# Exercise: setting the mean nearest-neighbour distance of Si2C (Fd-3m) by changing the thickness of a film with (001) faces

In this exercise, we look for the thickness of a film with (001) faces at which Si2C (Fd-3m) has a mean nearest-neighbour distance of 1.9955 Å, to within 0.0020 Å. The calculations use PET-OMAD-S in UPET. In this exercise, calculations are limited to 4, 6.1, 8.1 and 10.1 Å.

At 4 Å, the first calculation gives 1.9675 Å.

With 6.1 Å, the next run gives 1.9823 Å. This is the only direction left, because the first run used the last setting at one end of the range and its value was too low.

The result moved the right way without reaching the target. A run further on, at 8.1 Å, gives 1.9946 Å.

The result is within the tolerance, and the search is finished after three runs.